At which biaxial strain in the (001) plane does the volume per atom of BaNi2As2 (C2/m) reach 20.04 Å³, within 0.04 Å³? PBEsol calculations in VASP 6.6.1 are used to find out. Runs are available only at -1.2, 0, +1.2 and +2.4 %.

At 0 %, the starting point, the result is 19.45 Å³. The current value is too low, and stretching a crystal usually gives it more volume. This points to +1.2 % as the next setting. It gives 19.71 Å³.

A straight line through the last two runs reaches the target at about +2.7 %. The nearest available setting, +2.4 %, gives 20.01 Å³. The search is complete after three runs, since this value is within the tolerance.